## Si3SnO8 (C2/m): locating a target lattice parameter b as a function of share of Si replaced by Ge

A target lattice parameter b of 5.77 Å for Si3SnO8 (C2/m), within 0.01 Å, is approached by varying the share of Si replaced by Ge, with each run computed using PBEsol in ABINIT 10.8.3. Only the settings 0, 33.3, 66.7 and 100 % were accessible to the calculations.

An initial run at 66.7 % yields 5.86 Å. Being too high, this value is followed by a second run at 100 %, which is needed to determine the direction of change and gives 5.96 Å.

From a straight line through the two most recent results, the target is expected at about 37 %. At 33.3 %, the nearest available setting, 5.77 Å is obtained. The result falls within the tolerance, and the search was terminated at this point.